We want a crystal among 9 crystals of the WC type whose maximum zone-centre phonon frequency without LO shift is 416.7 cm⁻¹ to within 10.0 cm⁻¹. Each candidate is calculated separately with MACE-MPA-0 in MACE 0.3.16. Earlier calculations give the bulk modulus of each candidate:

```
candidate  bulk modulus (GPa)
WN                        501
NbN                       408
MoC                       366
HfS                       164
WC                        496
CuIr                      244
NiPd                      168
CrC                       291
ErLu                       54
```

The choice follows a trend from earlier results for crystals of the WC type: where the bulk modulus is higher, the maximum zone-centre phonon frequency without LO shift is mostly higher as well.

The first candidate is HfS, with a maximum zone-centre phonon frequency without LO shift of 272.2 cm⁻¹.

The last result is below the target, so CrC follows, whose bulk modulus of 291 GPa is higher. It yields 410.9 cm⁻¹.

This crystal is the match, and the search concludes.